Using LDA in Quantum ESPRESSO, we will search for the pressure at which the mean nearest-neighbour distance of ZrPCl (P-4m2) comes to 2.5842 Å, allowing a deviation of 0.0005 Å. Keep in mind that runs can only be done at the following settings: 0, 0.5, 1 and 2 GPa.

The first calculation, at 0 GPa, gives 2.5934 Å. So far the value is too high. Since pressure usually brings the atoms closer together, the next setting should lie on the side this points to, so we try 1 GPa. It gives 2.5888 Å. A straight line through the last two runs reaches the target at about 2.00 GPa. The nearest available setting is 2 GPa, which gives 2.5843 Å. That is within the tolerance of the target, so the search is finished.